### Finding a crystal among crystals that contain antimony that has the wanted volume per atom

The aim is to find, among 12 crystals that contain antimony, one with a volume per atom of 23.93 Å³, within 0.60 Å³. We calculate the volume per atom for one candidate at a time with r2SCAN in GPAW 26.7.0.

The table below gives the known mean atomic mass of each candidate.

| candidate | mean atomic mass (u) |
|---|---|
| SiSnPb2Sb4 (I-4) | 131.0 |
| Al4SbAs3 (Amm2) | 56.8 |
| V3Sb (Pm-3n) | 68.6 |
| GeSb2Te2S2 (Cm) | 90.8 |
| LiPd2Sb (Heusler) | 85.4 |
| SrMnSbF (P4/nmm) | 70.8 |
| GaIn3Sb2As2 (P3m1) | 100.9 |
| In4SbAs3 (Amm2) | 100.7 |
| In2CdGeSb4 (I-42m) | 112.7 |
| AlGa2BSb4 (Cm) | 83.0 |
| AlGaIn2Sb4 (Pmm2) | 101.7 |
| Ga4SbAs3 (Amm2) | 78.2 |

Since earlier results for crystals that contain antimony show a higher mean atomic mass mostly going with a larger volume per atom, the search follows that pattern when choosing candidates.

The first candidate is In4SbAs3, with a volume per atom of 30.04 Å³. The result is above the target, so the next candidate should have a lower mean atomic mass. Ga4SbAs3, with 78.2 u, comes out at 24.32 Å³. This is the crystal the search was after, found after two runs.